### Picking from antimony-doped crystals by change in volume per atom

The question now is which of 9 antimony-doped crystals has a change in volume per atom of -0.43 %, to within 0.08 %. I calculate the change in volume per atom with PBE in CP2K, one candidate at a time.

Here is the distance to the site's neighbours of each candidate, as found in earlier calculations.

| candidate | crystal structure | defect | mean distance to neighbours (Å) |
|---|---|---|---|
| SiSn | P3m1 | Sb-doped, cell of 24 atoms | 2.739 |
| HfGeSn2O8 | Cmm2 | Sb-doped, cell of 24 atoms | 2.150 |
| Au2Pb | cubic Laves | Sb-doped, cell of 24 atoms | 3.381 |
| SrAlSi | P-6m2 | Sb-doped, cell of 24 atoms | 2.663 |
| Si4Ge3Sn | P3m1 | Sb-doped, cell of 32 atoms | 2.655 |
| Si3Ge5 | P3m1 | Sb-doped, cell of 32 atoms | 2.637 |
| NaPN2 | I-42d | Sb-doped, cell of 32 atoms | 1.990 |
| Ge | P6_3/mmc | Sb-doped, cell of 36 atoms | 2.696 |
| Si4Ge7Sn | P3m1 | Sb-doped, cell of 36 atoms | 2.699 |

Within antimony-doped crystals, earlier results point to a trend: the distance to the site's neighbours and the change in volume per atom mostly move in opposite directions. I choose the next candidate with this in mind.

I start with Sb-doped Ge, whose change in volume per atom comes out at 1.64 %. Too high, then. I move to Sb-doped Au2Pb, whose distance to the site's neighbours is larger at 3.381 Å, and get -0.45 %. This is near enough to -0.43 %, and I take this crystal as the one sought.